Screening crystals that contain magnesium by minimum direct gap

The task: find one of 9 crystals that contain magnesium whose minimum direct gap is 2.03 eV, within 0.10 eV. We calculate candidates one by one with SOGGA in VASP. Each candidate comes with a known mean atomic mass, listed below.

| candidate | mean atomic mass (u) |
|---|---|
| MgCN2 (R-3m) | 16.08 |
| MgCdO2 (P4/nmm) | 42.18 |
| MgTiO3 (R-3) | 24.03 |
| Mg2Zn3TeSe4 (R3m) | 68.82 |
| Mg2AlCuSe4 (I-42m) | 56.88 |
| MgZn3SeS3 (R3m) | 49.45 |
| MgBi2O6 (P4_2/mnm) | 59.81 |
| MgZn2SeS2 (I-4m2) | 49.69 |
| MgHg2PbTe4 (R3m) | 142.89 |

The choice follows a trend from earlier results for crystals that contain magnesium: a higher mean atomic mass mostly comes with a smaller minimum direct gap.

The first candidate is Mg2Zn3TeSe4. Its minimum direct gap comes out as 0.49 eV. Below the target. Next comes MgTiO3, with a lower mean atomic mass of 24.03 u. It gives 3.62 eV. A straight line through the last two results puts the target at a mean atomic mass of about 46.78 u. MgZn3SeS3 comes nearest among those left, with 49.45 u. It gives 2.00 eV. That matches the target of 2.03 eV, and we stop here after three runs.